The band gap of films with (11-20) faces that contain nitrogen: a search for a set value

Which of 9 films with (11-20) faces that contain nitrogen has a band gap of 1.1 eV, within 0.1 eV? We calculate the band gap for one candidate at a time, with LDA in Quantum ESPRESSO. The table shows the mean nearest-neighbour distance for each candidate. These values come from earlier calculations.

| candidate | crystal structure | film | mean nearest-neighbour distance (Å) |
|---|---|---|---|
| B2PN(11-20) | R3m | 5.8 Å | 1.563 |
| YScAlN3(11-20) | P3m1 | 4.7 Å | 2.037 |
| TaNbN2(11-20) | P-6m2 | 7.3 Å | 2.116 |
| Al2Ga5In3N10(11-20) | – | 8 Å, Al at the surface | 1.898 |
| ScAlN2(11-20) | R3m | 4.8 Å | 1.881 |
| InN(11-20) | wurtzite | 5.3 Å | 2.069 |
| TiVCN(11-20) | R3m | 4.4 Å | 1.972 |
| Nb2N(11-20) | P-31m | 5.2 Å | 2.060 |
| Ti2CN(11-20) | R-3m | 6.0 Å | 1.985 |

Among films with (11-20) faces that contain nitrogen, a larger mean nearest-neighbour distance mostly goes with a smaller band gap. Earlier results show this. It guides our choice.

First we calculate TiVCN(11-20). Its band gap is 0.0 eV. This is too low. So we pick a crystal with a smaller mean nearest-neighbour distance: ScAlN2(11-20), with 1.881 Å. It gives 1.4 eV. Linear estimate puts the mean nearest-neighbour distance at about 1.901 Å, so Al2Ga5In3N10(11-20) (1.898 Å) is next. It gives 1.1 eV. This crystal meets the target of 1.1 eV. The search ends after three runs.